### Locating a wanted minimum direct gap among crystals of space group Imm2

This entry identifies which of 13 crystals of space group Imm2 has a minimum direct gap of 6.0 eV, within 0.2 eV. It calculates the minimum direct gap for one candidate at a time with G0W0@PBE in VASP 6.6.1. The geometries rest on a prior relaxation with PBE, a different method from the one used for the values. The following table lists the mean atomic mass of each candidate, which is already known.

| candidate | mean atomic mass (u) |
|---|---|
| AlGaInP3 | 50.7 |
| Zn3SO2 | 43.4 |
| Al2BAs2P | 40.9 |
| AlGaInAs3 | 72.7 |
| Al3Sb2As | 66.6 |
| SrHfAl2O6 | 41.6 |
| AlGaInN3 | 42.3 |
| YScAl2O6 | 28.4 |
| NaNO2 | 17.2 |
| AlGa2As3 | 65.2 |
| YAlGaN3 | 37.9 |
| HfAl2PbO6 | 53.6 |
| Ga3AsP2 | 57.7 |

The search relies on a trend from earlier results for crystals of space group Imm2: where the mean atomic mass is higher, the minimum direct gap is mostly smaller.

The first candidate is AlGaInP3. Its minimum direct gap is 2.1 eV.

Since the value lies below the target, the search picks YScAl2O6, whose mean atomic mass of 28.4 u is lower. It gives 6.1 eV.

This matches the target of 6.0 eV, and the search ends after two runs.